The target is an ionisation energy of 7.723 eV, with a tolerance of 0.100 eV. We compute candidates from 11 films with (100) faces one after the other, using r2SCAN+D4 in VASP 6.6.1. Before these calculations, we relax the crystal structures with PBEsol.

The table below lists the band gap of each candidate from earlier calculations.

\begin{tabular}{lrrr}
\hline
candidate & crystal structure & film & band gap (eV) \\
\hline
In2PN(100) & – & 8 Å, P at the surface & 1.122 \\
GaInSb2(100) & Pmn2\_1 & 8.9 Å & 1.200 \\
KCdSb(100) & P4/nmm & 11.9 Å & 0.476 \\
Mg3H2Cl4(100) & I4/mmm & 14.6 Å & 4.519 \\
SiO2(100) & P4\_12\_12 & 10.1 Å & 2.839 \\
GaIn2Sb3(100) & I-4m2 & 9.0 Å & 0.731 \\
In4SbPN2(100) & – & 8 Å, Sb at the surface & 1.269 \\
Ga3As2N(100) & Imm2 & 3.7 Å & 2.267 \\
In4AsPN2(100) & – & 8 Å, As at the surface & 1.171 \\
Al2O3(100) & C2/m & 11.5 Å & 5.213 \\
MgZn2S3(100) & I-4m2 & 3.8 Å & 3.477 \\
\hline
\end{tabular}

The choice follows a trend seen in earlier results for films with (100) faces. Those with a larger band gap mostly also have a higher ionisation energy. Candidate one is GaIn2Sb3(100), which yields 4.715 eV. To raise the result, we pick Mg3H2Cl4(100), whose band gap is larger at 4.519 eV. The calculation gives 7.758 eV. With its value inside the tolerance around the target of 7.723 eV, this crystal completes the search after two runs.